The question was which of 10 crystals that contain cadmium has an elastic constant C33 of 42.3 GPa, within 2.0 GPa. The elastic constant C33 had to be calculated with PBE+D3(BJ) in SIESTA 5.4.2 for one candidate at a time. Earlier calculations provide the volume per atom for all of the candidates, which I list here.

| candidate | volume per atom (Å³) |
|---|---|
| ZnCdHgS3 (P3m1) | 23.8 |
| ZnCdSe2 (P3m1) | 26.0 |
| CdSe (P3_221) | 23.5 |
| Cs2CdCl4 (I4/mmm) | 33.6 |
| Cs2CdF4 (I4/mmm) | 21.4 |
| Cs2CdCl2F2 (I4/mmm) | 29.1 |
| CdSe (wurtzite) | 29.2 |
| MgZnCd2Te4 (I-4) | 32.9 |
| CdSnO3 (R32) | 13.3 |
| ZnCdTe2 (P3m1) | 31.9 |

The search was guided by a trend seen in earlier results for crystals that contain cadmium, namely that a larger volume per atom mostly comes with a lower elastic constant C33.

The search began with ZnCdHgS3, which gave 108.3 GPa. The result being too high, the next candidate was Cs2CdCl4, which has a larger volume per atom (33.6 Å³). It gave 42.4 GPa. The search can stop here, as this crystal matches the target value, 42.3 GPa.